Which of 15 crystals of space group P6_3mc has a band gap of 0.84 eV, to within 0.20 eV? We calculate the band gap one candidate at a time with HSE06@PBE in GPAW 26.7.0. All calculations start from structures relaxed with r2SCAN.

The known mean atomic mass of each candidate is given in the following table.

| candidate | mean atomic mass (u) |
|---|---|
| SiGeO4 | 27 |
| PbS | 120 |
| LaTeF | 95 |
| CdZnS2 | 60 |
| ZnO | 41 |
| MgCd2S3 | 58 |
| Na6ZnSe3S | 43 |
| MgS | 28 |
| Ba3BPO7 | 47 |
| ZnTe | 96 |
| CdS | 72 |
| Ba3GaPO7 | 52 |
| Si2GeC3 | 27 |
| MgHgSe2 | 96 |
| HfSiO4 | 45 |

The choice is guided by a trend seen in earlier results for crystals of space group P6_3mc: a higher mean atomic mass mostly means a smaller band gap.

For CdZnS2, the first candidate, the band gap is 2.35 eV.

This is too high, so we go to a crystal with a higher mean atomic mass: LaTeF, whose mean atomic mass is 95 u. It gives 2.59 eV.

This goes against the rule of thumb, since LaTeF moved away from the target. The mean atomic mass is clearly not the only factor, and the search goes on. We need a lower value, so we choose PbS with its higher mean atomic mass of 120 u. It gives 0.83 eV.

This crystal is the one we were looking for.